The question here is at which share of W replaced by Mo the lattice parameter a of W2SeS3 (single layer) reaches 3.1779 Å, within 0.0005 Å. Calculations with PET-OMAD-S in UPET are used to answer it. The available settings are limited to 0, 25, 50, 75 and 100 %, and no runs are possible between or beyond them.

Starting at 75 %, the calculation gives 3.1732 Å. The value is too low, and a single run does not indicate the direction. A second run at 100 % therefore follows, and it gives 3.1721 Å.

The last step went the wrong way, so the next run is at 25 %, on the other side. It gives 3.1777 Å. With this result inside the tolerance, the search for 3.1779 Å is complete after three runs.